For Ta2W3Si5Ge5 (Cm), the strain along [010] under uniaxial stress is sought at which the volume per atom comes to 14.396 Å³, with a tolerance of 0.020 Å³. The runs are PET-OMAD-S calculations performed in UPET 0.3.1. Runs can be performed at -3.6, -2.4, -1.2 and 0 % and at no other settings.

The first run, at 0 %, gives 14.526 Å³. The current value is too high. It is known that stretching a crystal usually gives it more volume. The search therefore moves to −2.4 %, which yields 14.293 Å³. From a linear estimate based on the last two runs, the target lies at about −1.3 %. The next run is therefore made at −1.2 %, the nearest available setting, and gives 14.409 Å³. The target, 14.396 Å³, is thus reached within the tolerance after three runs.